Among 9 crystals that contain gold, the search looks for one whose volume per atom comes to 23.622 Å³, give or take 0.500 Å³, calculating candidates one by one with r2SCAN+D4 in VASP 6.6.1.

What is known beforehand is the mean atomic mass of each crystal, listed in the table below.

```
candidate	structure	mean atomic mass (u)
Ga2Au	antifluorite	112.1
In2Au	antifluorite	142.2
Al2Au	antifluorite	83.6
Au2ICl	P4mm	139.1
TlAuSe2	I-4m2	139.8
Li3Au	Fm-3m	54.4
MgZn2Au3	P-3m1	124.3
BaAlAuH6	F-43m	40.8
Al2AgAuO4	P-6m2	52.9
```

Among crystals that contain gold, the mean atomic mass and the volume per atom tend to rise together in earlier results, so a higher mean atomic mass points to a larger volume per atom. This helps decide where to look.

1. To start with, BaAlAuH6 is calculated and gives 12.719 Å³.
2. The result falls short, which calls for a crystal with a higher mean atomic mass. The choice falls on Ga2Au, at 112.1 u, and the calculation gives 18.663 Å³.
3. Being too low, the result points towards a higher mean atomic mass, so In2Au is tried next. Its mean atomic mass is 142.2 u, and it yields 23.405 Å³.

That falls inside the tolerance, so this is the crystal the search set out to find.